We look among 12 point defects in crystals that contain nitrogen for one whose defect formation energy is −1.6 eV, to within 0.3 eV. Each candidate is calculated separately with PET-OMat-S in UPET.

Earlier calculations give the outward shift of the neighbours for each candidate, as follows.

```json
[
  {"candidate": "Y2Sc3N5", "crystal structure": "C2/m", "defect": "N-on-Sc antisite (site 2 of 2), cell of 30 atoms", "mean outward shift of neighbours (Å)": 0.1},
  {"candidate": "Y2Sc5N7", "crystal structure": "R-3m", "defect": "Sc vacancy (site 3 of 3), cell of 41 atoms", "mean outward shift of neighbours (Å)": 0.2},
  {"candidate": "Zr3CN2", "crystal structure": "P-3m1", "defect": "N vacancy, cell of 23 atoms", "mean outward shift of neighbours (Å)": 0.1},
  {"candidate": "Sc5GaN6", "crystal structure": "P-6m2", "defect": "Sc vacancy (site 3 of 3), cell of 35 atoms", "mean outward shift of neighbours (Å)": 0.2},
  {"candidate": "ZrTi2N3", "crystal structure": "P-3m1", "defect": "Ti vacancy, cell of 23 atoms", "mean outward shift of neighbours (Å)": 0.1},
  {"candidate": "ScAl3Ga2N6", "crystal structure": "Cm", "defect": "N vacancy (site 3 of 6), cell of 35 atoms", "mean outward shift of neighbours (Å)": 0.0},
  {"candidate": "ScAlN2", "crystal structure": "C2/m", "defect": "N vacancy (next to 4 Al and 2 Sc), cell of 31 atoms", "mean outward shift of neighbours (Å)": 0.0},
  {"candidate": "Sc3AlIn2N6", "crystal structure": "P3m1", "defect": "In vacancy (site 2 of 2), cell of 35 atoms", "mean outward shift of neighbours (Å)": 0.2},
  {"candidate": "TaNb2N3", "crystal structure": "Amm2", "defect": "Ta vacancy, cell of 29 atoms", "mean outward shift of neighbours (Å)": 0.1},
  {"candidate": "GaBN2", "crystal structure": "P3m1", "defect": "B-on-Ga antisite, cell of 36 atoms", "mean outward shift of neighbours (Å)": -0.2},
  {"candidate": "ZrHf3C3N", "crystal structure": "Pmmm", "defect": "C vacancy (next to 4 Hf and 2 Zr), cell of 31 atoms", "mean outward shift of neighbours (Å)": 0.1},
  {"candidate": "Hf2Ti5N7", "crystal structure": "C2/m", "defect": "N vacancy (site 4 of 4), cell of 27 atoms", "mean outward shift of neighbours (Å)": 0.1}
]
```

Earlier results on point defects in crystals that contain nitrogen link the two properties. Where the outward shift of the neighbours is larger, the defect formation energy is mostly higher as well, and this guides which candidate to try. We start with the Sc vacancy in Sc5GaN6, which gives 9.4 eV. Too high. So next a crystal with a smaller outward shift of the neighbours: the B-on-Ga antisite in GaBN2, whose outward shift of the neighbours is −0.2 Å. It gives −1.7 eV. That fits, so the search stops with this crystal after two runs.